## Setting the surface energy of Sc3In2N5 (C2/m) through the choice of thickness of a film with (100) faces

Which thickness of a film with (100) faces gives Sc3In2N5 (C2/m) a surface energy of 2.62 J/m², within 0.01 J/m²? Runs with PET-MAD-S 1.6 in UPET 0.3.1 settle it. Calculations are limited to the settings 4.6, 9.2, 13.8 and 18.4 Å.

The run at 9.2 Å comes first and returns 2.66 J/m². That is too high, and one run does not show which way to go, so a second run follows at 4.6 Å: 2.72 J/m². The last step went the wrong way, so the next run is on the other side, at 18.4 Å: 2.60 J/m². The target falls between the values at 9.2 Å and 18.4 Å. The run at 13.8 Å, between the two, gives 2.62 J/m². That meets the target 2.62 J/m² within the tolerance. Search complete after four runs.

The following table gives every run described above, listed in the order of execution.

```
thickness (Å)	surface energy (J/m²)
9.2	2.66
4.6	2.72
18.4	2.60
13.8	2.62
```